**Volume per atom of Zn2Al2O5 (P6_3/mmc) as a function of pressure**

For Zn2Al2O5 (P6_3/mmc), the pressure is sought at which the volume per atom equals 9.756 Å³, within 0.030 Å³. Calculations with rigid-ion Morse, carried out in LAMMPS 22 Jul 2025, provide the answer. Calculations can be performed only at the following settings: 0, 4, 8 and 12 GPa.

The first run, at 0 GPa, gives 10.048 Å³. At this stage the result is too high. It is known that pressure lowers the volume per atom, and the search therefore moves to 4 GPa, where the value is 9.863 Å³. A straight line through the last two runs reaches the target at about 6.3 GPa. The nearest available setting is 8 GPa, which gives 9.696 Å³. The search ends without a setting that satisfies the tolerance. The closest result, 9.696 Å³, belongs to 8 GPa. The target of 9.756 Å³ lies between the results for 4 GPa and 8 GPa, and a straight line between them meets it at about 6.6 GPa.